**Looking through crystals that contain nitrogen for a crystal of the right band gap**

Out of 11 crystals that contain nitrogen, which one has a band gap of 1.078 eV, to within 0.090 eV? I calculated the candidates one by one with r2SCAN in VASP 6.6.1. Before these calculations, the structures had been relaxed with a different method, LDA. As a guide, the mean atomic mass of all candidates is listed here.

| candidate | structure | mean atomic mass (u) |
|---|---|---|
| ZrTiN2 | P-6m2 | 42 |
| K3N | P6_3/mmc | 33 |
| Sc2InN3 | P3m1 | 41 |
| YScAlN3 | P3m1 | 34 |
| ScAlN2 | R-3m | 25 |
| Ga4InN5 | R3m | 46 |
| LiSi2N3 | Cmc2_1 | 18 |
| AlGa3AsPN2 | Cm | 46 |
| YSc2AlN4 | I-4m2 | 33 |
| HfRu2MoN2 | P4mm | 84 |
| ZrNbN2 | I4_1/amd | 53 |

Earlier results show that, for crystals that contain nitrogen, those with a higher mean atomic mass mostly have a smaller band gap. The choice of candidates follows this. The first candidate, YScAlN3, gives 0.667 eV. The value is below the target. A crystal with a lower mean atomic mass is needed, so I took YSc2AlN4 (mean atomic mass of 33 u), and it gives 0.757 eV. Since the result is too low, I moved to a crystal with a lower mean atomic mass, namely ScAlN2 (25 u), which gives 1.142 eV. That is within tolerance, so this crystal is the answer to the search.